# Na2CO3 (C2/m): the strain along [001] under uniaxial stress at which a target band gap is reached

This page records a search for the strain along [001] under uniaxial stress that gives Na2CO3 (C2/m) a band gap of 4.044 eV, within 0.008 eV. All runs were made with PBE+D3 in SIESTA 5.4.2. Runs can be performed at the following settings only: 0, +1, +2 and +3 %.

A first run at 0 % gives 4.100 eV.

Too high a value was returned by the first run, made at an extreme setting. This left settings on a single side, of which +2 % was taken next. It gave 4.019 eV.

The linear estimate from the last two runs is about +1.4 %. At +1 %, the closest setting available, 4.058 eV is obtained.

Between the neighbouring settings +1 % and +2 % the target of 4.044 eV is crossed, yet neither result falls within the tolerance. The best result, 4.058 eV, was obtained at +1 %. If a straight line is drawn between the two results, 4.044 eV is reached at about +1.4 %.

A complete list of the runs described above is given in the following table, in order of execution.

| strain (%) | band gap (eV) |
|---|---|
| 0 | 4.100 |
| 2 | 4.019 |
| 1 | 4.058 |